### Search among crystals of two elements for a prescribed density

Calculations with PBE in VASP 6.6.1 were performed for one candidate at a time, to identify which of 13 crystals of two elements has a density of 8.734 g/cm³ within 0.300 g/cm³.

The candidates and their known values of mean atomic mass are given in the table below.

| candidate | structure | mean atomic mass (u) |
|---|---|---|
| Sc3Cu2 | P-3m1 | 52.39 |
| Au2Pb | cubic Laves | 200.38 |
| GaS2 | P4/mmm | 44.61 |
| AlO6 | P-3m1 | 17.57 |
| PbO2 | Cmc2_1 | 79.73 |
| CdS3 | Cu3Au type | 52.15 |
| Cu8H | Fm-3m | 56.60 |
| BeTe | wurtzite | 68.31 |
| WSe2 | P4/mmm | 113.93 |
| Ru3Sb5 | Pm-3m | 114.00 |
| Ti2H3 | P-3m1 | 19.75 |
| As5S | F-43m | 67.78 |
| Si5C19 | P3m1 | 15.36 |

The choice of candidates relied on earlier results for crystals of two elements, in which the density is mostly higher where the mean atomic mass is higher. Starting with PbO2, the density comes out as 9.955 g/cm³. The value lies above the target. Cu8H, whose mean atomic mass is lower at 56.60 u, was calculated next and gives 8.552 g/cm³. This crystal is the one sought, and the search ends after two runs.